At which strain along the line at right angles to a shortest lattice vector under uniaxial stress does the film height of GeSb2Se4 (single layer) reach 10.214 Å, within 0.007 Å? Calculations with LDA in CP2K answer this. Only the values -2, -1, 0, +1 and +2 % can be sampled in the calculations.

The first run, at 0 %, gives 10.246 Å. This is too high. One run does not show which way to go, so a second run is made at +2 %. It gives 10.173 Å. From a straight line through the last two points, the target lies at about +0.9 %. The run at +1 % gives 10.211 Å. This value is close enough to the target. The search is complete after three runs.